Finding the pressure at which HfTiPb2O6 (P4/mmm) reaches a chosen change in volume per atom

Using VASP 6.6.1 and PBE, we search for the pressure at which HfTiPb2O6 (P4/mmm) reaches a change in volume per atom of -7.035 % within 0.300 %. Calculations are available only at the following settings: 5, 10, 15 and 20 GPa.

To start, we try 5 GPa, which gives -2.739 %. Here the first result is too high, and it came from an extreme setting. That leaves settings on one side only. Taking 15 GPa next, we obtain -7.228 %. Here the result meets the target within the tolerance, and the search is complete after two runs.